**Finding the share of S replaced by O that gives ZnS (zinc blende) a chosen lattice parameter a**

For ZnS (zinc blende), we look for the share of S replaced by O at which the lattice parameter a comes to 4.51 Å, within 0.04 Å. Each run is a calculation with LDA in CP2K. Calculations are available only at the following settings: 0, 25, 75 and 100 %.

The first run, at 75 %, gives 4.71 Å.
This is too high, and a single run does not show which way to go. So a second run is made at 100 %. It gives 4.51 Å.
With this, the target of 4.51 Å is met within the tolerance, and the search is complete.